The question is: what share of Cd replaced by Mg brings the density of CdS (zinc blende) to 4.86 g/cm³, to within 0.10 g/cm³? The calculations use PBEsol in the unnamed code. Runs can be done at 0, 16.7, 66.7, 83.3 and 100 %, and at no other setting.

At 83.3 %, the first run gives 2.58 g/cm³.

The result is too low, and one point does not give a direction. A second run at 66.7 % gives 3.07 g/cm³.

A straight line through the last two runs reaches the target at about 6 %. The nearest available setting is 0 %, and it gives 4.86 g/cm³.

The value is close enough to the target of 4.86 g/cm³, so no further run is needed.